Search for the biaxial strain in the (001) plane that gives VO2 (C2/m) a target density

Sought: the biaxial strain in the (001) plane at which the density of VO2 (C2/m) reaches 3.99 g/cm³, within 0.01 g/cm³. This is answered by calculations with PBE in the unnamed code. Only the settings -0.8, 0, +0.8 and +1.6 % can be used for runs.

The first run is made at 0 %. Result: 4.02 g/cm³. The value so far is too high. Since stretching a crystal usually lowers its density, +0.8 % was run next. It gave 3.99 g/cm³. The target is reached within the tolerance, and the search is stopped.